# CdTe (zinc blende): setting lattice parameter a by share of Cd replaced by Hg

Search over share of Cd replaced by Hg for CdTe (zinc blende). Target lattice parameter a: 6.504 Å ± 0.002 Å. Method PBEsol, program GPAW. The grid of settings is fixed at 0, 25, 50 and 75 %, so every run has to use one of these.

At 0 % the result is 6.470 Å. Too low on the first run, which already used an extreme setting. The search can only continue on the opposite side. 50 % gives 6.492 Å. Drawing a line through the last two results gives about 77 %. At 75 % the result is 6.503 Å. The target is met within tolerance after three runs. No further runs.

All runs described above are listed below in the order they were made.

| share replaced (%) | a (Å) |
|---|---|
| 0 | 6.470 |
| 50 | 6.492 |
| 75 | 6.503 |